Tuning the mean nearest-neighbour distance of ZrHf4Se10 (single layer) by adjusting the biaxial strain in its plane

The question is simple: for which biaxial strain in its plane does the mean nearest-neighbour distance of ZrHf4Se10 (single layer) come to 2.6766 Å, within a margin of 0.0020 Å? Calculations with PBEsol in GPAW 26.7.0 supply the answer. The calculations can only be run at a fixed set of settings, however: 0, +1.2, +2.4 and +4.8 %.

We begin at 0 %, which yields 2.6577 Å.
So far the value is too low. Since stretching a crystal usually moves its atoms apart, the next setting to try is +2.4 %, which gives 2.6754 Å.
That is within the tolerance, so the search stops here.